This search looks for the pressure giving Na (bcc) a lattice parameter a of 3.812 Å, with a tolerance of 0.030 Å. Each run is a WC calculation in SIESTA. Only 0, 2, 4 and 8 GPa are on offer as run settings.

A first calculation at 0 GPa comes out at 4.177 Å. Because pressure usually shortens the lattice parameters, and the current value is too high, 2 GPa is the setting to try next. It gives 3.948 Å. The last two runs, joined by a straight line, point to roughly 3.2 GPa. Running at 4 GPa, the nearest available, gives 3.795 Å. That is within the tolerance of the target, so the search stops here after three runs.